Among 11 films with (010) faces, we seek one with a band gap of 0.63 eV within 0.08 eV. The calculations use LDA as implemented in SIESTA, one candidate at a time. The following table lists the mean nearest-neighbour distance of every candidate from earlier calculations.

```
candidate     crystal structure                    film  mean nearest-neighbour distance (Å)
Cd2SnO4(010)               Pbam                  14.9 Å                               2.1130
FeNiPd(010)                Imm2                   8.8 Å                               2.4536
TiNbMo2(010)               Imm2                   8.8 Å                               2.6088
SnSiO4(010)                Cmmm                   9.7 Å                               1.8407
ZrHfO4(010)                  Pc                  10.1 Å                               2.0424
IrWO4(010)                 Cmmm                  13.4 Å                               1.9415
Fe2Co3W(010)                  –  12 Å, W at the surface                               2.3945
K2PdO2(010)                Immm                   7.9 Å                               2.1919
TaVO5(010)               P2_1/m                   5.6 Å                               1.7649
TaNbMo2(010)                  –  9 Å, Nb at the surface                               2.7000
Zr2SnO6(010)                  –  8 Å, Sn at the surface                               2.0194
```

Among films with (010) faces, those with a larger mean nearest-neighbour distance mostly have a smaller band gap, according to earlier results. The search uses this trend.

The first candidate is Zr2SnO6(010). Its band gap comes out as 1.59 eV. The result is too high. We therefore pick a crystal with a larger mean nearest-neighbour distance: K2PdO2(010), at 2.1919 Å. It gives 0.32 eV. By a linear estimate, the target corresponds to a mean nearest-neighbour distance of about 2.1498 Å. Cd2SnO4(010), at 2.1130 Å, is the nearest remaining choice. It yields 0.64 eV. It matches 0.63 eV within the tolerance. The search ends after three runs.